Finding the biaxial strain in the (110) plane that gives Ba2TiSnO6 (P4/mmm) the wanted mean nearest-neighbour distance

This section looks for the biaxial strain in the (110) plane that brings the mean nearest-neighbour distance of Ba2TiSnO6 (P4/mmm) to 2.1702 Å within 0.0010 Å. Each run is a PBEsol calculation in VASP 6.6.1. The available settings are -1, -0.5, 0, +0.5 and +1 %. Nothing in between can be computed.

The first run, at 0 %, gives 2.1597 Å.

The result so far is too low. Since stretching a crystal usually moves its atoms apart, the next run uses +0.5 %, which gives 2.1648 Å.

Fitting a straight line to the last two points gives about +1.03 %. The closest setting we can use is +1 %, with a result of 2.1698 Å.

That is close enough to 2.1702 Å, and the search ends after three runs.